**Selecting among crystals that contain tungsten by density of states at the Fermi level**

The task is to find which of 11 crystals that contain tungsten has a density of states at the Fermi level of 0.314 states/eV per atom, within 0.020 states/eV per atom. The density of states at the Fermi level is computed with PBE in VASP, one candidate at a time.

For each candidate we already have the mean nearest-neighbour distance from previous calculations, as listed here:

```
candidate           mean nearest-neighbour distance (Å)
MgCdW2O6 (R3)                                    2.0532
WMoO6 (P4/mmm)                                   1.9119
VWO5 (I4mm)                                      1.8309
WSO6 (P4/mmm)                                    1.7848
WMoSb2 (P-3m1)                                   2.7271
WMoN2 (Pmm2)                                     2.1789
TiW (Cmmm)                                       2.7479
NbW (Cmmm)                                       2.7969
WMoO4 (Cmmm)                                     1.9819
VWSb2 (P-3m1)                                    2.7561
Ti3W3SiGe2 (P-62m)                               2.5762
```

In earlier results for crystals that contain tungsten, candidates with a larger mean nearest-neighbour distance mostly showed a higher density of states at the Fermi level. That trend guides the selection here.

Run 1: Ti3W3SiGe2, giving 0.885 states/eV per atom. Too high. We move to a crystal with a smaller mean nearest-neighbour distance, namely WMoO4 (1.9819 Å), which gives 0.303 states/eV per atom. That result is within the tolerance, so this crystal is the one sought.